### Screening crystals that contain indium for a wanted maximum zone-centre phonon frequency without LO shift

Goal: among 9 crystals that contain indium, find one whose maximum zone-centre phonon frequency without LO shift is 785 cm⁻¹, allowing 20 cm⁻¹ either way. We run MACE-MPA-0 in MACE for one candidate at a time. From previous calculations, we already know the mean nearest-neighbour distance of every candidate. They are listed below.

```
candidate          mean nearest-neighbour distance (Å)
GaIn4As2P3 (R3m)                                 2.570
InAuSb2 (P3m1)                                   2.756
InPO4 (Cmmm)                                     1.786
AlIn (CsCl type)                                 3.052
AlInAsP (Pmm2)                                   2.468
Ga3In4As5P2 (R3m)                                2.543
Sc3In2N5 (Immm)                                  2.260
AlGaIn6N8 (P3m1)                                 2.028
Al2GaIn2As5 (Cm)                                 2.518
```

Earlier results for crystals that contain indium show that those with a larger mean nearest-neighbour distance mostly have a lower maximum zone-centre phonon frequency without LO shift. We use that to pick the next candidate.

We start with GaIn4As2P3, which gives 329 cm⁻¹.

To bring the value up, we choose a crystal with a smaller mean nearest-neighbour distance, namely InPO4 (1.786 Å). The result is 795 cm⁻¹.

This one is close enough to 785 cm⁻¹: InPO4 gives 795 cm⁻¹. That makes two runs altogether.